I searched for the pressure at which the minimum direct gap of La2HfPbO6 (R-3) is 2.866 eV, give or take 0.020 eV, using r2SCAN in VASP 6.6.1. Runs are possible at 0, 1.5, 3 and 6 GPa and at no setting in between.

The first run, at 0 GPa, gave 2.936 eV. After the first result came back too high at an end of the range, the search could only go one way. 1.5 GPa was next in line and returned 2.867 eV. Since that falls inside the tolerance, no further runs were needed. In total it took two runs.